The band gap of Y2PF3 (Cmmm) as a function of pressure

This section reports on a search for the pressure at which Y2PF3 (Cmmm) attains a band gap of 2.82 eV, with a tolerance of 0.01 eV. All runs use GLLB-SC in GPAW. Structural relaxation had been carried out in advance with r2SCAN, and the resulting geometries were used as given. It should be noted that results can be obtained only at 0, 2, 4 and 6 GPa.

The initial run was made at 0 GPa and produced 2.88 eV. The first run used the setting at one end of the range, and its value came out too high. That leaves only the settings on one side, so 4 GPa is tried next. It gives 2.75 eV. On a straight-line estimate through the last two results, the target lies at about 1.8 GPa. The next run was therefore made at 2 GPa, the nearest possible setting, and gave 2.81 eV. This lies within the tolerance of the target, and the search is concluded after three runs.